The question was at which pressure CdF2 (fluorite) would have a minimum direct gap of 6.658 eV, to within 0.004 eV. Calculations with GLLB-SC in GPAW 26.7.0 were used to answer it. The crystal structures used here had been relaxed beforehand with r2SCAN. Runs were possible only at the settings 0, 1.5, 3 and 4.5 GPa, so the calculations were limited to these values.

The search began at 0 GPa, with a result of 6.603 eV.
With the first result too low at the outermost setting, only one direction was left to search. I then ran 3 GPa, and it gave 6.657 eV.
Since this lay within the tolerance, no further runs were needed, and two runs had been made in total.